Which of 13 crystals that contain oxygen has a mean nearest-neighbour distance of 2.097 Å, within 0.030 Å? The mean nearest-neighbour distance is calculated with PBE in VASP, one candidate at a time. Known beforehand for all candidates is the mean atomic mass, given here:

\begin{tabular}{lr}
\hline
candidate & mean atomic mass (u) \\
\hline
NbRuPb2O6 (P4/mcc) & 70.4 \\
VGaO4 (Cmmm) & 30.8 \\
Ca8ZnCdO10 (R-3m) & 32.9 \\
Zr3GeO8 (Amm2) & 39.5 \\
RbNaH2O2 (Pm) & 23.7 \\
MgTiCu2O4 (P-6m2) & 32.9 \\
ZrSiPb2O6 (Amm2) & 63.0 \\
Si4GeSn2CO16 (C2) & 28.8 \\
Zn4SeO3 (Amm2) & 48.6 \\
Ba3Zn3As2TeO14 (P321) & 48.2 \\
Li2CrO3 (C2/c) & 19.0 \\
ScFeBiO (P4/nmm) & 81.4 \\
Te2SeO9 (P-3m1) & 39.8 \\
\hline
\end{tabular}

Earlier results for crystals that contain oxygen show that those with a higher mean atomic mass mostly have a larger mean nearest-neighbour distance. This guides the choice of candidates. Run 1: ScFeBiO, with a mean nearest-neighbour distance of 2.390 Å. This is too high, so the next candidate has a lower mean atomic mass: ZrSiPb2O6, with 63.0 u. It gives 1.929 Å. The last two results define a straight line that reaches the target at a mean atomic mass of about 69.7 u. The next candidate, NbRuPb2O6 (70.4 u), gives 2.142 Å. The search ended without a match. From the results so far and the search rule, the wanted crystal should have a mean atomic mass between 63.0 u and 70.4 u. No untried candidate lies in that range. Closest result: NbRuPb2O6, with 2.142 Å.